## Screening crystals of three elements by band gap

The goal here is to find, among 13 crystals of three elements, one with a band gap of 0.92 eV, within 0.20 eV. Candidates were calculated one after another with r2SCAN in GPAW 26.7.0. The crystal structures were relaxed beforehand with LDA, a different method from the one used for the values here.

For each candidate the mean atomic mass is already known. It is listed here.

```
candidate     structure  mean atomic mass (u)
GaAlN2           Pmc2_1                  31.2
Ga3AsP2           I-4m2                  57.7
TiGeC2           P6_3mc                  36.1
Al2SbAs             R3m                  62.7
BPO4             P3_121                  17.6
In2AsP           Pmn2_1                  83.9
ZrTiSe4           I-4m2                  75.8
SiGeO4             Cmmm                  27.5
NaInF4             R-3m                  35.6
HfGe5N8            R-3m                  46.7
NiMoSi     half-Heusler                  60.9
HfV2W3             Cmmm                 138.6
TiAlMo2         Heusler                  66.7
```

Among crystals of three elements, a higher mean atomic mass has mostly gone with a smaller band gap in earlier results, and the search uses this.

First in line is HfV2W3. Its band gap is 0.00 eV.

Too low, so we looked for a lower mean atomic mass. The choice is In2AsP, whose mean atomic mass is 83.9 u, and the result is 0.70 eV.

A straight line through the last two results puts the target at a mean atomic mass of about 66.7 u. Of the crystals left, TiAlMo2 comes nearest (66.7 u), and it gives 0.00 eV.

Here TiAlMo2 moved the result away from the target, against expectation from the rule of thumb. The mean atomic mass alone does not settle it, and we go on. Since the value is too low, the next candidate should have a lower mean atomic mass. That is Ga3AsP2, at 57.7 u, and it yields 1.71 eV.

The last two results, joined by a straight line, suggest a mean atomic mass of about 61.9 u. The nearest candidate still available is Al2SbAs at 62.7 u. It gives 1.00 eV.

The search is finished: this is the crystal that was sought, found after five runs.